A search was made among 8 crystals that contain bismuth for a maximum atomic spin moment of 1.20 μB, within 0.06 μB, with each candidate calculated in turn using revPBE in SIESTA. Before these calculations, the structures were relaxed with PBEsol. The following table records the density of states near the Fermi level of the candidates, taken from calculations made earlier.

| candidate | structure | DOS within 0.2 eV of the Fermi level (states/eV per atom) |
|---|---|---|
| SrVBi2 | I4/mmm | 0.448 |
| In2Co3Pd3Bi2 | Pmm2 | 0.746 |
| NiReBi | half-Heusler | 1.060 |
| BiFeO3 | R3c | 0.577 |
| BiFeO3 | R3m | 0.504 |
| FeBiS3 | R3m | 0.681 |
| VBiSe4 | Cmmm | 0.755 |
| BiFeO3 | cubic perovskite | 0.489 |

The choice of candidates was guided by earlier results for crystals that contain bismuth, in which the maximum atomic spin moment was mostly smaller where the density of states near the Fermi level was higher. The first candidate was In2Co3Pd3Bi2, whose maximum atomic spin moment came out as 1.38 μB. To lower the result, a candidate with a higher density of states near the Fermi level was selected, namely VBiSe4 (0.755 states/eV per atom). It gave 1.23 μB. This crystal matched the target of 1.20 μB, and the search ended after two runs.